Choosing the biaxial strain in the (0001) plane that gives Y2Ge2Te5 (P-3m1) a wanted band gap

At which biaxial strain in the (0001) plane does the band gap of Y2Ge2Te5 (P-3m1) come to 0.99 eV, within 0.01 eV? This is answered with calculations in VASP 6.6.1, using PBE. The crystal structures had been relaxed beforehand with a different method, rVV10. We can run calculations at the following settings only: -1.5, -0.75, 0, +0.75 and +1.5 %.

The search starts at 0 %. The result is 0.91 eV. The result is below the target. A single run gives no direction. So a second run follows at -1.5 %, and it gives 1.01 eV. The target lies between the results at -1.5 % and 0 %. The next run is therefore at -0.75 %, which lies between them. It gives 0.96 eV. Between -1.5 % and -0.75 % the result passes the target of 0.99 eV. Neither of these neighbouring settings lands within the tolerance. There is no further setting between them. The closest is -1.5 %, giving 1.01 eV. Linear interpolation places the target at about -1.20 %.